Using PBE in GPAW with local orbitals, we calculate the band gap of CdO (zinc blende) at several settings of the thickness of a film with (110) faces, looking for the one that gives 0.37 eV within 0.04 eV. Before these calculations, the crystal structures had been relaxed with a different method, LDA. Runs are available at 3.5, 7.1, 10.6 and 14.2 Å and at no other settings.

Starting at 7.1 Å, the calculation returns 0.64 eV.
That is too high. With one run we cannot yet tell which way to go, so we try 3.5 Å next and get 1.05 eV.
That was the wrong direction. Turning around, we try 14.2 Å and get 0.35 eV.
This result is close enough to the target, so the search stops after three runs.

The runs described so far are summarised below, in the order in which they were done.

| thickness (Å) | band gap (eV) |
|---|---|
| 7.1 | 0.64 |
| 3.5 | 1.05 |
| 14.2 | 0.35 |